At which shear strain between [11-20] and [1-100] does the band gap of AlGa4P5 (R3m) come to 1.516 eV, within 0.030 eV? This was determined from r2SCAN calculations in VASP. Within this study, runs can be made at 0, +2.25, +4.5 and +6.75 % and at no other setting.

Starting from 0 %, we obtain 1.857 eV. +4.5 % was tried next, because the first run, made at the end of the range of settings, gave a value that was too high and left candidates on one side only. It gave 1.504 eV. This lies within the tolerance, and the search for 1.516 eV ended after two runs. The interpolated setting for exactly 1.516 eV is about +4.35 %.